The question addressed is at which thickness of a film with (11-20) faces the mean nearest-neighbour distance of ScZnInO4 (R3m) comes to 1.9928 Å, within 0.0020 Å. It is answered with PET-MAD-S 1.6 calculations in UPET 0.3.1. Only the settings 3.4, 5.1, 6.8 and 8.5 Å are available for runs.

The first run, at 6.8 Å, gives 1.9764 Å.

This is too low, and one run does not show which way to go, so a second run is made at 5.1 Å. It gives 1.9643 Å.

As the result moved away from the target, the next run is placed on the other side, at 8.5 Å, where 1.9917 Å is obtained.

The target of 1.9928 Å is thereby met within the tolerance. No further runs are needed.